The aim was to find which of 11 crystals of space group P6_3mc that contain carbon had a formation energy of 1.0428 eV/atom, within 0.0300 eV/atom. The formation energy was calculated for one candidate at a time with PBE+D3(BJ) in VASP. Values of the mean nearest-neighbour distance were available from earlier calculations for all candidates. They are collected in the table below.

```json
[
  {"candidate": "Si2GeC", "mean nearest-neighbour distance (Å)": 2.04},
  {"candidate": "SiC", "mean nearest-neighbour distance (Å)": 1.88},
  {"candidate": "NbBiC2", "mean nearest-neighbour distance (Å)": 2.12},
  {"candidate": "TaPC2", "mean nearest-neighbour distance (Å)": 1.86},
  {"candidate": "TaSbC2", "mean nearest-neighbour distance (Å)": 2.10},
  {"candidate": "VPC2", "mean nearest-neighbour distance (Å)": 1.83},
  {"candidate": "GePbC2", "mean nearest-neighbour distance (Å)": 2.06},
  {"candidate": "VBiC2", "mean nearest-neighbour distance (Å)": 2.02},
  {"candidate": "NbSbC2", "mean nearest-neighbour distance (Å)": 2.10},
  {"candidate": "GePb2C", "mean nearest-neighbour distance (Å)": 2.46},
  {"candidate": "GeC", "mean nearest-neighbour distance (Å)": 1.98}
]
```

In earlier results for crystals of space group P6_3mc that contain carbon, those with a larger mean nearest-neighbour distance mostly also had a higher formation energy, and this trend guided the search. The first calculation, for SiC, gave a formation energy of -0.3203 eV/atom. The value fell short of the target, so the search moved to a larger mean nearest-neighbour distance, taking GePb2C (2.46 Å). It gave 1.0518 eV/atom. The value was within the tolerance, so this crystal was taken as the result of the search.